Adjusting the density of BN (R3m) by varying the pressure

The question is at which pressure the density of BN (R3m) reaches 2.58 g/cm³, within 0.01 g/cm³. Calculations with LDA in SIESTA provide the answer. Only the settings 0, 1.5, 3 and 4.5 GPa can be examined, as the runs are restricted to these values.

At 0 GPa, the initial run yields 2.45 g/cm³. It is known that pressure raises the density. As the result so far was too low, the search continued with 1.5 GPa, yielding 2.53 g/cm³. From the last two runs, a linear estimate puts the target at roughly 2.4 GPa. The closest setting that can be used is 3 GPa, where the value is 2.58 g/cm³. This lies within the tolerance, and the search ended there.